Goal: find the strain along [100] under uniaxial stress at which the volume per atom of BaSr2Ru3O9 (P4/mmm) reaches 12.59 Å³, within 0.01 Å³. Calculations with PBE in VASP 6.6.1 are used to answer this. We can run at -3, -2, -1 and 0 %, with nothing in between.

Starting point 0 % yields 12.72 Å³.

Because stretching a crystal usually gives it more volume, a value that is too high means stepping toward -2 %. Result: 12.64 Å³.

Drawing a straight line through the two latest results puts the target at about -3.3 %, so -3 % is used as the nearest available setting. Result: 12.59 Å³.

Close enough to 12.59 Å³. Done after three runs.